Question: which of 8 crystals of space group P6/mmm that contain carbon reaches an elastic constant C44 of 32.4 GPa, within 4.0 GPa? I answer it one calculation at a time, with PET-OMat-S in UPET. I start from the mean nearest-neighbour distances calculated earlier for each candidate.

```
candidate,mean nearest-neighbour distance (Å)
PrRh3C2,2.36
PrMn3C2,2.22
ScZn3C2,2.34
PrRu3C2,2.30
LaZn3C2,2.43
PrCu3C2,2.30
YC2,2.02
YZn3C2,2.38
```

For crystals of space group P6/mmm that contain carbon, I know from earlier results that the elastic constant C44 is mostly lower when the mean nearest-neighbour distance is larger. I pick candidates accordingly.

1. I start with PrRu3C2. Its elastic constant C44 comes out at 100.5 GPa.
2. That is above the target. Next is LaZn3C2, with a larger mean nearest-neighbour distance of 2.43 Å. Result: 34.5 GPa.

This crystal fits, which ends the search.